# The minimum direct gap of Si5SnC6 (P3m1) as a function of biaxial strain in the (0001) plane

At which biaxial strain in the (0001) plane does the minimum direct gap of Si5SnC6 (P3m1) reach 2.27 eV, within 0.01 eV? This is answered by calculations with PBEsol in GPAW. Only the settings -2.4, -1.6, -0.8 and 0 % can be computed.

We begin at 0 %, which yields 2.38 eV. An extreme setting was used first, and the value it produced is above the target. Because no setting lies further out, the search proceeds inward to -0.8 %, which gives 2.33 eV. A linear estimate gives about -1.76 %. The next run uses the nearest available setting, -1.6 %, and yields 2.27 eV. The target is reached within the tolerance after three runs, and the search ends here.

In order of execution, the runs described above are as follows.

```
strain (%)  minimum direct gap (eV)
0                              2.38
-0.8                           2.33
-1.6                           2.27
```